### Matching a target band gap within crystals of three elements

I looked for a crystal among 10 crystals of three elements whose band gap is 4.17 eV, allowing 0.20 eV either way, using RPBE in SIESTA on one candidate at a time. The geometries come from an earlier relaxation with r2SCAN.

The mean atomic mass is already known for every candidate and is listed below.

```
candidate,structure,mean atomic mass (u)
W3MoO12,P4/mmm,52
CuIrMo2,Pmm2,112
Zr3HfO8,Pmm2,48
In2SbN,P3m1,91
Ga3Cu3Sn2,P4mm,80
ScTaO4,P2/c,48
La4Y2O9,C2/m,58
Zr3WN4,P-6m2,64
AlB2N3,I-4m2,15
CsSnP,P4/nmm,94
```

I rely on a trend seen in earlier results for crystals of three elements: those with a higher mean atomic mass mostly have a smaller band gap. I start with CuIrMo2, which gives 0.00 eV. That is too low, so I take a crystal with a lower mean atomic mass: W3MoO12, with 52 u. It gives 0.17 eV. Too low, so I move to a lower mean atomic mass and pick Zr3HfO8 (48 u). The result is 4.16 eV. I stopped here, since this crystal fits the target of 4.17 eV.